Question: at what pressure does the mean nearest-neighbour distance of LiNbNCl (P-6m2) reach 2.304 Å, within 0.005 Å? I answered this with PET-OMat-S calculations in UPET 0.3.1. Only 0, 3, 6, 9 and 12 GPa can be run, and nothing in between.

The initial calculation at 12 GPa gives 2.254 Å.

The last value is too low, and pressure usually brings the atoms closer together. The next setting is therefore 6 GPa, with a result of 2.302 Å.

The target was 2.304 Å, and this result is within the tolerance, which ends the search.